The question in this section is which of 13 crystals that contain tin has a maximum zone-centre phonon frequency without LO shift of 322 cm⁻¹, to within 20 cm⁻¹. The maximum zone-centre phonon frequency without LO shift was calculated one candidate at a time with MACE-MPA-0 in MACE 0.3.16. Values of the mean nearest-neighbour distance from earlier calculations are available for all the candidates and are listed in the table.

| candidate | mean nearest-neighbour distance (Å) |
|---|---|
| MgIn2SnO6 (P-6m2) | 2.065 |
| SrCaSn2O6 (I-42m) | 2.166 |
| AgSn (WC type) | 3.027 |
| HgSnPb4Te6 (P-3m1) | 3.194 |
| NiCuAgSn (P2_1/m) | 2.614 |
| Zr2HfSnO8 (P-4m2) | 2.072 |
| Na2SnBiAsS6 (P3) | 2.549 |
| GeSnTeSe (R3m) | 2.853 |
| Ti12TlCd2Sn (P-6m2) | 2.903 |
| BaZrTiSnO6 (F-43m) | 2.182 |
| Sc2SnPbO6 (Pmn2_1) | 2.136 |
| In2Ni3Sn (P6/mmm) | 2.635 |
| CrSn2 (P6_422) | 2.971 |

Among crystals that contain tin, previous results show that the maximum zone-centre phonon frequency without LO shift is mostly lower where the mean nearest-neighbour distance is larger, so the choice was guided by the mean nearest-neighbour distance. First, NiCuAgSn was calculated, and the result is 192 cm⁻¹. The result falls short of the target, so Na2SnBiAsS6 was chosen for its smaller mean nearest-neighbour distance (2.549 Å). It gives 317 cm⁻¹. The result is within the tolerance of the target, which means this is the crystal being looked for. The search took two runs.